# Searching crystals of space group Cmcm for a target formation energy

The search covers 13 crystals of space group Cmcm. The goal is a formation energy of -0.9150 eV/atom, within 0.1000 eV/atom. One by one, candidates get an r2SCAN calculation in the unnamed code. The table below gives the mean atomic mass of each candidate, which is known in advance.

\begin{tabular}{lr}
\hline
candidate & mean atomic mass (u) \\
\hline
NaMgF3 & 21 \\
SrZnO2 & 46 \\
Cu2S & 53 \\
Ir2W & 189 \\
BaSr2O3 & 60 \\
Cu2Se & 69 \\
AlNi & 43 \\
Cu2O & 48 \\
NaH2ClO & 15 \\
BiPSe4 & 93 \\
Cu2Te & 85 \\
CaNiO2 & 33 \\
SrCuO2 & 46 \\
\hline
\end{tabular}

Earlier results for crystals of space group Cmcm show a pattern. Those with a higher mean atomic mass mostly have a higher formation energy. This guides the choice of the next candidate.

The first candidate is CaNiO2. Its formation energy comes out at -2.0737 eV/atom. To bring the value up, we need a higher mean atomic mass. Cu2Se has 69 u and gives -0.0795 eV/atom. A linear estimate points to a mean atomic mass near 54 u. The nearest remaining candidate is Cu2S, with 53 u. Its result is -0.2158 eV/atom. That is too high. So the next crystal should have a lower mean atomic mass. We pick AlNi, with 43 u. It gives -0.4387 eV/atom. So the search comes up empty. The wanted mean atomic mass should sit between 33 u and 43 u. That follows from the results so far and from the rule that guided the search. But none of the remaining candidates lies in that range. The closest was AlNi, with -0.4387 eV/atom.